### The change in volume per atom of cadmium-doped crystals and a search for a target value

The question here is which of 12 cadmium-doped crystals has a change in volume per atom of 2.121 %, within 0.200 %. The change in volume per atom is calculated one candidate at a time with r2SCAN in the unnamed code. The distance to the site's neighbours of each candidate is already known from earlier calculations and is listed in the table below.

```
candidate  crystal structure                      defect  mean distance to neighbours (Å)
La                       fcc  Cd-doped, cell of 27 atoms                           3.6355
VO2                 P4_2/mnm  Cd-doped, cell of 24 atoms                           2.1933
Si2N2O                Cmc2_1  Cd-doped, cell of 40 atoms                           2.1180
Ga3InAs4               P-43m  Cd-doped, cell of 32 atoms                           2.6097
Zn2GaNO2              Cmc2_1  Cd-doped, cell of 36 atoms                           2.1627
NiSi2               fluorite  Cd-doped, cell of 48 atoms                           2.5132
AlGaIn2N4                I-4  Cd-doped, cell of 32 atoms                           2.2000
Ba2ZrHfO6             P4/mmm  Cd-doped, cell of 40 atoms                           2.9077
Ag5HgSn2                  Pm  Cd-doped, cell of 32 atoms                           2.9928
ScN                rock salt  Cd-doped, cell of 54 atoms                           2.3704
Al3GaO6                   Cm  Cd-doped, cell of 40 atoms                           2.0595
LiNbO3                   R3c  Cd-doped, cell of 40 atoms                           2.2211
```

For cadmium-doped crystals, previous calculations suggest that a larger distance to the site's neighbours usually goes together with a smaller value of the change in volume per atom. The search made use of this trend. Starting with Cd-doped Ba2ZrHfO6, the change in volume per atom comes out as -0.299 %. Since the result is below the target, a crystal with a smaller distance to the site's neighbours is chosen next. This is Cd-doped NiSi2, whose distance to the site's neighbours is 2.5132 Å, and it gives 1.293 %. A linear estimate points to a distance to the site's neighbours of about 2.3080 Å. Among the remaining crystals, Cd-doped ScN is closest (2.3704 Å). For it, 0.635 % is found. With Cd-doped ScN, the value moved away from the target instead of closer, which shows that the distance to the site's neighbours does not decide everything. The search therefore continues. Since the result is below the target, a crystal with a smaller distance to the site's neighbours is chosen next. This is Cd-doped Si2N2O, whose distance to the site's neighbours is 2.1180 Å, and it gives 2.397 %. The last two results give a straight line. The target lies at a distance to the site's neighbours of about 2.1575 Å. Of the candidates left, Cd-doped Zn2GaNO2 is closest (2.1627 Å). It gives 2.078 %. This result is close enough to the target of 2.121 %, so the search ends with this crystal after five runs.